We want the strain along [100] under uniaxial stress that brings the effective hole mass of TaNbO5 (Pmc2_1) to 1.58 mₑ, with a tolerance of 0.01 mₑ. To find it, we run calculations with PBEsol in VASP at several settings. Keep in mind that results can be obtained for -4.5, -3, -1.5 and 0 % only, so those are the settings we can check.

Run one is at 0 % and yields 1.74 mₑ. We began at one end of the range and got a value above the target. The search can only continue in one direction now. Trying -3 % gives 1.64 mₑ. The last two runs define a straight line that meets the target at around -4.8 %. At -4.5 %, the closest setting, we get 1.58 mₑ. This is within the tolerance, so the search ends here.